**Tuning the band gap of SnO2 (P4_2/mnm) by biaxial strain in the (001) plane**

Goal: find the biaxial strain in the (001) plane at which SnO2 (P4_2/mnm) has a band gap of 0.362 eV, within 0.010 eV. We use PBEsol calculations in PySCF. Structure relaxation was done with PBE prior to the calculations listed here. The data set covers -2, -1, 0, +1 and +2 % and no other settings.

The first run, at 0 %, gives 0.395 eV. This is above the target, and the direction is not yet known. The next run is at −1 % and gives 0.473 eV. The last step went the wrong way. The next run is at +2 %, on the other side. It gives 0.265 eV. Drawing a straight line through the last two results puts the target near +0.6 %. The closest setting we can use is +1 %. The result is 0.324 eV. There is no setting within the tolerance. The target, 0.362 eV, lies between the results for 0 % and +1 %. No other setting falls between these two. Of the two, 0 % is closer, with 0.395 eV. A linear estimate for the target is about +0.5 %.